Finding the share of Pd replaced by Ag that gives Co5Pd2 (R-3m) a wanted density

The task: find the share of Pd replaced by Ag at which Co5Pd2 (R-3m) has a density of 9.28 g/cm³, to within 0.02 g/cm³. Each run is an EAM calculation in LAMMPS 22 Jul 2025. Keep in mind that runs can be done at 0, 25, 50, 75 and 100 % and nowhere in between.

The search begins at 50 %, which gives 9.49 g/cm³. The result lies above the target. A second run at 25 % shows which way to go: it gives 9.59 g/cm³. Since the result got worse, the next run goes the other way, to 100 %, which gives 9.27 g/cm³. 9.27 g/cm³ at 100 % meets the target. In total we needed three runs. An interpolation between the runs puts exactly 9.28 g/cm³ at about 97.7 %.